Finding the share of Ge replaced by Si that gives Ge3N4 (I-43d) a desired longitudinal speed of sound

Calculations with PBEsol in the unnamed plane-wave code are used to determine the share of Ge replaced by Si at which Ge3N4 (I-43d) reaches a longitudinal speed of sound of 8.03 km/s, allowing a deviation of 0.20 km/s. Calculations are available only at 0, 16.7, 50, 83.3 and 100 %, so the answer can be given only in terms of these settings.

The first setting tried is 83.3 %, which gives 10.53 km/s. With the value too high and only one point available, it is unclear which way the setting should move, so a further run is made at 50 %, where the result is 9.09 km/s.

The last two runs, joined by a straight line, suggest that the target lies at about 25 %. The next run therefore uses 16.7 %, the nearest setting available, and gives 7.98 km/s. With this value inside the tolerance, the search is complete, having taken three runs in total.